Aim: find the biaxial strain in the (0001) plane at which Li3Al2 (R-3m) has a mean nearest-neighbour distance of 2.7553 Å, within 0.0020 Å. Calculations with PBEsol in GPAW. Runs can be set up at 0, +1, +2 and +3 %. Intermediate settings are not possible.

First run at 0 %: 2.7240 Å.

Current value: too low. Since stretching a crystal usually moves its atoms apart, the next setting is +1 %. Result: 2.7419 Å.

The last two runs, joined by a straight line, put the target near +1.7 %. At +2 %, the nearest setting, the result is 2.7549 Å.

That meets the target 2.7553 Å within tolerance. Search stopped after three runs.